This search looks for the biaxial strain in the (0001) plane that brings the band gap of Si3SnC4 (P3m1) to 0.830 eV (tolerance 0.040 eV). Calculations use PBE+D3(BJ) in PySCF. All geometries had been relaxed with PBEsol before this step. The available settings are limited to -3, -1.5, 0, +1.5 and +3 %, and the answer must be sought among these.

Run 1 at 0 % gives 1.087 eV.

That is too high, and one run doesn't show which way to go, so we tried −1.5 % next. It gives 0.840 eV.

This falls within the tolerance of the target, and the search ends after two runs.